Our question is at what biaxial strain in the (001) plane the effective hole mass of AgTe (Pnma) reaches 0.490 mₑ, allowing a tolerance of 0.010 mₑ. To answer it, we run calculations with PBE in VASP. Only -3.6, -2.4, -1.2 and 0 % are available as settings for the runs, and any answer must be chosen from among them.

The first run is made at -3.6 % and gives a value of 0.465 mₑ. Since the first run sat at the edge of the available settings and its value was too low, all remaining candidates lie on one side. Of these, -2.4 % comes next, and it gives 0.516 mₑ. Here the search ends without a match. The settings -3.6 % and -2.4 % sit next to each other, and the target 0.490 mₑ falls between their results, but both miss it by more than the tolerance allows. The nearest is -3.6 %, which gives 0.465 mₑ, and drawing a straight line between the two results suggests the target would be met at about -3.0 %.